Target: a strain normal to the plane of -0.8 % ± 0.1 % for LiGaO2 (Pna2_1). Setting varied: biaxial strain in the (010) plane. Method: PET-OMat-S, run in UPET 0.3.1. Only the settings -1, -0.5, +0.5 and +1 % are available for runs.

The first run, at -0.5 %, gives 0.4 %.

The result so far is too high. As a crystal that is stretched in a plane usually gets thinner across it, the search moves to +1 %, which yields -0.8 %.

This matches the target of -0.8 % within the tolerance, so the search ends after two runs.